**Which pressure gives Mo (bcc) the wanted change in volume per atom**

Finding the pressure at which the change in volume per atom of Mo (bcc) is −5.6 %, within 0.2 %, took several PET-MAD-S 1.6 calculations in UPET 0.3.1, which I describe below. The settings open to us are 2.5, 5, 7.5 and 10 GPa, and no other values can be run.

To begin with I tried 5 GPa, which gave −2.8 %. It was too high, and without a second point I had no idea which way to go, so I ran 2.5 GPa as well, giving −1.4 %. On a straight line through the previous two points the target falls at about 10.0 GPa. Taking the nearest setting, 10 GPa, gave −5.5 %. Since this lies within the tolerance, the search was complete after three runs.

Below is the full list of those runs, kept in the order in which they were made.

```
pressure (GPa)  change in volume (%)
5                               −2.8
2.5                             −1.4
10                              −5.5
```